Calculations with PBEsol in VASP 6.6.1 were used to find at which strain along [010] under uniaxial stress the mean nearest-neighbour distance of MgHf2O5 (Cmcm) came to 1.9988 Å, within 0.0005 Å. The calculations could be set up only at the following settings: -2.4, -1.6, -0.8 and 0 %.

The starting point was 0 %, where the value came out as 2.0084 Å. The value so far was too high. Since stretching a crystal usually moves its atoms apart, the next run used -0.8 %, which gave 2.0049 Å. The straight line through the two latest points met the target at about -2.19 %. At -2.4 %, the nearest available setting, the result was 1.9985 Å. The result matched the target of 1.9988 Å within the tolerance, and no further runs were made.